## Dependence of the band gap of GeO2 (rutile) on biaxial strain in the (110) plane

Calculations with WC in Elk are used to determine the biaxial strain in the (110) plane at which GeO2 (rutile) has a band gap of 1.918 eV, within 0.030 eV. Before these calculations, all structures had been relaxed using r2SCAN. Because the runs were restricted to -2.25, -1.5, -0.75 and 0 %, intermediate settings are not considered here.

The search begins at 0 %, where the result is 1.709 eV.

Because the opening run at the extreme end of the range already produced a value below the target, the search could move in one direction only. At -0.75 % the result was 1.898 eV.

The result is close enough to the target value of 1.918 eV, so the search ends after two runs.